# Searching crystals of space group R3 for a given band gap

To find which of 14 crystals of space group R3 reaches a band gap of 5.0 eV (within 0.1 eV), I calculated candidates one after the other using vdW-DF in SIESTA. Before these calculations, I relaxed the structures with PBEsol. Each candidate's mean atomic mass was known in advance:

```
candidate    mean atomic mass (u)
ScAl2Ga5O12                    32
Al2Ga5BiO12                    40
Li2TaAsO6                      37
Al3InO6                        29
YAl2Ga5O12                     34
LaAl2Ga5O12                    37
NaLiNb2O6                      31
Al3GaO6                        25
Li2TaVO6                       34
NaLiTa2O6                      49
NaLiBi2O6                      54
ScAl3O6                        22
Li2TaNbO6                      38
LuAl3O6                        35
```

To choose, I relied on what earlier results show for crystals of space group R3: where the mean atomic mass is higher, the band gap is mostly smaller. First up was YAl2Ga5O12, with a result of 3.2 eV. That is too low, so the next candidate needed a lower mean atomic mass: ScAl3O6, with 22 u. It gave 5.2 eV. The last two results, joined by a straight line, point to a mean atomic mass of about 23 u. Among those left, Al3GaO6 is closest with 25 u. Its result was 5.0 eV. This one fits, and the search ended after three runs.